**Finding the biaxial strain in the (001) plane that gives Sr4CoCuN4 (C2/m) a chosen volume per atom**

At which biaxial strain in the (001) plane does the volume per atom of Sr4CoCuN4 (C2/m) equal 19.13 Å³, within 0.02 Å³? Calculations with RPBE in SIESTA settle it. The search is limited to -0.5, 0, +0.5 and +1 %. Runs cannot be made at any other setting.

First run: at 0 %, the value is 19.20 Å³. The value so far is too high. It is known that stretching a crystal usually gives it more volume. The next setting is therefore -0.5 %. It gives 19.08 Å³. -0.5 % and 0 % are neighbouring settings. The target of 19.13 Å³ lies between their results. Neither result is within the tolerance. The closest is -0.5 %, at 19.08 Å³. A straight line between the two results reaches the target at about -0.29 %.